Which shear strain between [100] and [010] gives Mg7ZnO8 (P2/m) a mean nearest-neighbour distance of 2.091 Å, within 0.001 Å? Runs with r2SCAN in VASP settle the question. Calculations are available only at the following settings: 0, +1.2, +2.4 and +3.6 %.

The run at 0 % comes first and gives 2.095 Å. A value that is too high at an extreme setting leaves one direction open. The search moves to +1.2 %, which gives 2.091 Å. The value falls inside the tolerance around the target, 2.091 Å, and the search ends.